Using rVV10 in Quantum ESPRESSO, I vary the share of B replaced by Al until the mean nearest-neighbour distance of BN (P-6m2) is 1.49 Å to within 0.02 Å. Runs are possible at 0, 16.7, 50, 83.3 and 100 % and at no other setting.

At 0 % the result is 1.45 Å. My starting point was already at the end of the range, and the result there was too low. That leaves only one direction to go, so the next run was 50 %, which gave 1.56 Å.

A straight line through the last two runs reaches the target at about 18 %. The nearest setting available is 16.7 %, which gives 1.50 Å. That matches 1.49 Å within tolerance. Done.

I list every run so far below, in the order in which it was made.

```
share replaced (%)  mean nearest-neighbour distance (Å)
0                                                  1.45
50                                                 1.56
16.7                                               1.50
```